The task is to find the biaxial strain in the (100) plane at which the density of BAsC2 (Pmm2) reaches 4.793 g/cm³, within 0.010 g/cm³. We answer this with PBEsol calculations in VASP. Runs are limited to -1, 0, +1 and +2 %, and no other setting can be chosen.

Our first setting is 0 %. The result is 4.967 g/cm³. The next run uses +2 %. It was chosen because the value so far is too high and because stretching a crystal usually lowers its density. The result is 4.799 g/cm³. This meets the target within the tolerance, and the search is complete after two runs.